Among 11 crystals of three elements, I looked for one with a band gap of 9.0 eV, within 0.3 eV, calculating one at a time with evGW0@r2SCAN in VASP. Relaxation of the structures was done earlier, with HSE06+D3. The mean atomic mass was already known for every candidate, as listed below.

| candidate | mean atomic mass (u) |
|---|---|
| ZrSeS (P2/m) | 67.4 |
| In2TeSe (P-6m2) | 109.1 |
| NbAlF8 (Amm2) | 27.2 |
| Zr2Se3S (P-3m1) | 75.2 |
| Al2TeSe (P-6m2) | 65.1 |
| Bi2Te2S (R-3m) | 141.0 |
| ScNbF8 (Amm2) | 29.0 |
| MoH3F3 (R3m) | 22.3 |
| NbInF8 (Amm2) | 36.0 |
| AlIn2Se3 (P1) | 82.3 |
| La2Te2S (R-3m) | 113.0 |

For crystals of three elements, previous results suggest that the mean atomic mass and the band gap mostly move in opposite directions. Candidates with a higher mean atomic mass should therefore have a smaller band gap, and I chose on that basis. First up was NbInF8, with a result of 8.1 eV. With the result too low, NbAlF8 came next because of its lower mean atomic mass (27.2 u). It gave 10.5 eV. Drawing a straight line through the last two points suggests a mean atomic mass of roughly 32.7 u. The closest remaining candidate is ScNbF8, at 29.0 u, which gave 8.8 eV. That matches the target of 9.0 eV, so the search among the crystals ended here after three runs.